Finding a crystal with a set band gap among crystals with the half-Heusler structure

Using SCAN in VASP 6.6.1, I calculate the band gap of one candidate at a time, looking among 9 crystals with the half-Heusler structure for a value of 1.794 eV within 0.080 eV.

Below, I list the known mean atomic mass of every candidate.

| candidate | mean atomic mass (u) |
|---|---|
| YPtSn | 134 |
| LiMgAs | 35 |
| LuPtSb | 164 |
| MgAuSn | 113 |
| ScAuGe | 105 |
| CoPtSi | 94 |
| LiMgN | 15 |
| YPtSb | 135 |
| LiMgP | 21 |

I rely on a trend from earlier results for crystals with the half-Heusler structure: those whose mean atomic mass is higher mostly have a band gap that is smaller.

First, LiMgP: 1.915 eV. That is too high, so I turn to a crystal with a higher mean atomic mass: LiMgAs, at 35 u. It gives 1.757 eV. The result is close enough to 1.794 eV. I take this crystal as the answer.